### Looking for the right shear modulus among crystals of four elements

The search here runs through 13 crystals of four elements, looking for a shear modulus of 29.41 GPa within 2.00 GPa. Each candidate is calculated in turn with PET-OMat-S+D3(BJ), using UPET 0.3.1. Each candidate's mean nearest-neighbour distance has been calculated before, and the values are listed below.

```
candidate,mean nearest-neighbour distance (Å)
Bi3SbTe5Se (Pm),3.012
Ga2CdGeAs4 (I-42m),2.476
HfSnSe2S2 (P2/m),2.604
Al3CuP2Se2 (P-4m2),2.366
MgCu2GeTe4 (I-42m),2.591
Cs4ZrHfBr12 (R-3m),2.900
NaLaMg4As4 (P2/m),2.716
Al5Ga3Sb2As6 (Cm),2.480
In8Te3Se3S2 (P3m1),2.706
Ti2GaPt2Sb (I-42d),2.574
Sc6GaIn2N9 (P-31m),2.221
Cd4AsPCl2 (P1),2.531
GaInCu2O4 (R-3m),1.910
```

A useful pattern holds for crystals of four elements in earlier results: a larger mean nearest-neighbour distance mostly comes with a lower shear modulus.

The first candidate is Al3CuP2Se2, and its shear modulus comes out as 36.90 GPa.

Too high, then. Next is Ga2CdGeAs4, whose mean nearest-neighbour distance of 2.476 Å is larger, and it yields 29.97 GPa.

This crystal fits, and the search ends here.